Target for MnGeO4 (Cmmm): a density of 5.426 g/cm³, within 0.010 g/cm³. I change the biaxial strain in the (001) plane and calculate each setting with PBE in VASP. My runs have to be done at one of -1, 0, +1 and +2 %.

The first run, at 0 %, gives 5.497 g/cm³.

Result is too high. From physics, stretching a crystal usually lowers its density. Next I ran +2 %, and it gave 5.343 g/cm³.

A straight line through the last two runs reaches the target at about +0.9 %. The nearest setting available is +1 %, which gives 5.420 g/cm³.

This is within tolerance, so the search ends after three runs.